The aim was to find the pressure that brings the lattice parameter a of PdPt5Ge3 (Amm2) to 3.416 Å, within a tolerance of 0.006 Å, on the basis of PBEsol calculations carried out in VASP. Runs can be carried out only at 0, 4, 8 and 12 GPa, with no intermediate settings.

The search starts at 0 GPa with a result of 3.542 Å. With the current value too high, the choice of the next setting follows from the fact that pressure usually shortens the lattice parameters. Accordingly, 4 GPa is calculated next and yields 3.502 Å. The linear estimate based on the last two runs is about 12.6 GPa, and the closest setting that can be used, 12 GPa, gives 3.414 Å. With this result inside the tolerance, the search stops, having taken three runs in total.